We searched 11 crystals that contain oxygen for a minimum direct gap of 2.74 eV within 0.20 eV, running r2SCAN+rVV10 in VASP on one candidate at a time. All structures had first been relaxed with r2SCAN+D3(BJ).

The known mean atomic mass of all candidates is given below.

| candidate | mean atomic mass (u) |
|---|---|
| Bi2S2O (P4/nmm) | 100 |
| ZnSn5O6 (P4mm) | 63 |
| H2SO4 (P2_12_12_1) | 14 |
| LaIO (P4/nmm) | 94 |
| TiAs2O6F2 (P-3m1) | 30 |
| H3C8N2O2 (P2_1) | 11 |
| CdMoTeO6 (P-42_1m) | 48 |
| Tl2O (R-3m) | 142 |
| AgCNO (Cmcm) | 37 |
| LiH3CO3 (Pna2_1) | 9 |
| TiN2O6F2 (P-3m1) | 19 |

Earlier results for crystals that contain oxygen showed that those with a higher mean atomic mass mostly had a smaller minimum direct gap, and this guided the choice.

We started with Bi2S2O, which gave 1.08 eV.

The value fell short of the target, so we moved to a lower mean atomic mass and took ZnSn5O6 (63 u), which gave 1.43 eV.

The result was below the target, so AgCNO came next, at a lower mean atomic mass of 37 u. It gave 2.49 eV.

From a straight line through the two latest results, the target lay near a mean atomic mass of 31 u. We took TiAs2O6F2, at 30 u, and obtained 2.86 eV.

It met the target of 2.74 eV, so no further crystals were examined.